Aim of this series: pick out, from 11 crystals of space group R3m, a crystal with a density of 8.95 g/cm³ within 0.20 g/cm³, calculating one candidate at a time with PET-OMAD-S in UPET 0.3.1. Known beforehand, the mean atomic mass of each candidate is listed below.

```
candidate,mean atomic mass (u)
MgZn4O5,36.6
Ti2TaNbN4,53.2
CdPbTeS,119.8
MgAlGaO4,26.4
Zn5Te4Se,91.6
Zr3Ta2Nb2N7,65.7
Al2TeC,48.4
BiSbSe3,113.5
AuBiTeSe,153.1
AgBS2,45.7
GaTlAsP,95.0
```

The next candidate was chosen using earlier results for crystals of space group R3m, in which a higher mean atomic mass mostly came with a higher density. The first crystal calculated was Zr3Ta2Nb2N7, with a result of 9.90 g/cm³. To bring the value down toward the target, a lower mean atomic mass was tried: Al2TeC, at 48.4 u, which gave 4.23 g/cm³. The last two results, joined by a straight line, placed the target near a mean atomic mass of 62.8 u. The nearest candidate left, Ti2TaNbN4 at 53.2 u, was run next and gave 8.92 g/cm³. That matched the target of 8.95 g/cm³ within the tolerance, and the search among crystals stopped here.